**Finding a crystal with a wanted degree of spin polarisation near the Fermi level among crystals that contain oxygen**

Which of 14 crystals that contain oxygen has a degree of spin polarisation near the Fermi level of 41.0 %, within 3.0 %? To find out, I calculated the degree of spin polarisation near the Fermi level of the candidates one at a time with PW91 in GPAW. For the structures themselves, I relied on an earlier relaxation with PBE. Each candidate's mean atomic mass, known in advance, is given below:

| candidate | structure | mean atomic mass (u) |
|---|---|---|
| TiGa3O6 | R3 | 35 |
| MnBO3 | R-3c | 23 |
| BiFeO3 | R3c | 63 |
| AlFeBi2O6 | P4/mmm | 60 |
| Li2TaOsO6 | R3 | 48 |
| MnO | rock salt | 35 |
| Li2NbOsO6 | R3 | 39 |
| TiIn3O6 | R3 | 49 |
| LaTiRuSnO6 | F-43m | 50 |
| VWO4 | I-4m2 | 50 |
| TiAl3O6 | R3 | 22 |
| LiNiO2 | R-3m | 24 |
| TiVO4 | I-4m2 | 27 |
| Fe2RuBiO6 | R3 | 52 |

In earlier results for crystals that contain oxygen, the mean atomic masses and degrees of spin polarisation near the Fermi level mostly move in opposite directions, a higher mean atomic mass going with a lower degree of spin polarisation near the Fermi level. I used this when choosing among the candidates.

The first calculation, for TiIn3O6, gave 20.5 %. As the value was too low, I moved to Li2NbOsO6, whose mean atomic mass of 39 u is lower. It gave 44.0 %. This is the crystal sought. The search took two runs in total.